### Finding a target density of states near the Fermi level among films that contain silicon

We search 10 films that contain silicon for one whose density of states near the Fermi level equals 0.641 states/eV per atom within 0.010 states/eV per atom. Each candidate requires a calculation with r2SCAN, carried out in VASP 6.6.1.

The following table gives the mean nearest-neighbour distance of the candidates, as obtained in earlier calculations.

\begin{tabular}{lrrr}
\hline
candidate & crystal structure & film & mean nearest-neighbour distance (Å) \\
\hline
NbSi2(0001) & P6\_222 & 13.1 Å & 2.569 \\
Ti2SiGe(010) & C2/m & 9.1 Å & 2.612 \\
V2SiC(11-20) & R-3m & 5.7 Å & 2.092 \\
RuMoSi(110) & half-Heusler & 10.2 Å & 2.441 \\
ZrSi(001) & Pnma & 10.6 Å & 2.574 \\
W2MoSi4Ge2(010) & C2/m & 9.1 Å & 2.545 \\
Si3C(110) & Imm2 & 9.7 Å & 1.876 \\
CoNiSi2(001) & P2\_1 & 4.4 Å & 2.264 \\
TiTaSi2Ge2(110) & F222 & 8.5 Å & 2.534 \\
VWSi2Ge2(110) & P4/mmm & 9.1 Å & 2.536 \\
\hline
\end{tabular}

For films that contain silicon, earlier results indicate that a larger mean nearest-neighbour distance mostly goes with a higher density of states near the Fermi level, and the choice of candidates is guided by this.

The first candidate is Si3C(110), and its density of states near the Fermi level comes out as 0.149 states/eV per atom. This is too low, so a crystal with a larger mean nearest-neighbour distance is chosen next: TiTaSi2Ge2(110), with a mean nearest-neighbour distance of 2.534 Å. It gives 0.563 states/eV per atom. Since the value lies below the target, ZrSi(001) follows, with its larger mean nearest-neighbour distance of 2.574 Å. It yields 0.639 states/eV per atom. This crystal is therefore the one that was sought, and the search ends here.